**Maximum atomic spin moment across crystals that contain manganese: locating a wanted value**

Among 11 crystals that contain manganese, we want one with a maximum atomic spin moment of 4.70 μB, give or take 0.06 μB. The calculations use PBE in CP2K and treat one candidate per run. We start from the volume per atom of the candidates, taken from earlier calculations and collected in the table below.

\begin{tabular}{lrr}
\hline
candidate & structure & volume per atom (Å³) \\
\hline
Mn2TeS & P-6m2 & 20.2 \\
MnRu2Si & Heusler & 13.0 \\
MnCdS2 & I-42d & 23.6 \\
MnPdSb & half-Heusler & 20.5 \\
MnMo3 & R-3m & 14.7 \\
MnCdS2 & P-3m1 & 19.5 \\
Mn2SeS & C2/m & 18.3 \\
MnCd & CsCl type & 18.4 \\
MnNi2Sn & Heusler & 14.3 \\
MnPt3 & Cu3Au type & 15.2 \\
MnHg5Te4Se2 & Cm & 34.0 \\
\hline
\end{tabular}

Among crystals that contain manganese, a larger volume per atom has mostly gone with a larger maximum atomic spin moment in earlier results, and the search uses this to choose the next candidate. The first candidate is MnCd, and its maximum atomic spin moment comes out as 4.15 μB. Since the value is too low, we pick MnPdSb, whose volume per atom is larger at 20.5 Å³. The calculation gives 4.44 μB. A linear estimate based on the last two results points to a volume per atom of about 22.4 Å³. The nearest candidate still available is MnCdS2 (I-42d), with 23.6 Å³. It gives 4.53 μB. That is too low, so the next candidate has a larger volume per atom: MnHg5Te4Se2, with 34.0 Å³. It gives 4.64 μB. This is the crystal the search was looking for.